For HfSnO4 (Cmmm), the question is what strain along [001] under uniaxial stress gives a band gap of 2.279 eV, within 0.010 eV. Runs at different settings were calculated in GPAW 26.7.0 with WC. The crystal structures used here had been relaxed beforehand with a different method, PBEsol. Calculations can only be carried out at the following settings: -2.4, -1.2, 0, +1.2 and +2.4 %.

Starting at 0 %, the calculated value is 2.313 eV. So far the value is too high, and one run cannot tell which way to go. The second run, at -2.4 %, gives 2.403 eV. The last two results suggest, using a straight line, that the target lies at about +0.9 %. The run at +1.2 %, the nearest available setting, gives 2.259 eV. The search ends without a match. The results for 0 % and +1.2 % bracket the target of 2.279 eV, but both are outside the tolerance, and there is no setting between them. The nearest result is 2.259 eV, from +1.2 %. Drawing a straight line between the two results gives an estimate of about +0.8 % for the target.

To make the steps easier to follow, every run described above is listed in the table below in the order it was made.

```
strain (%)  band gap (eV)
0                   2.313
-2.4                2.403
1.2                 2.259
```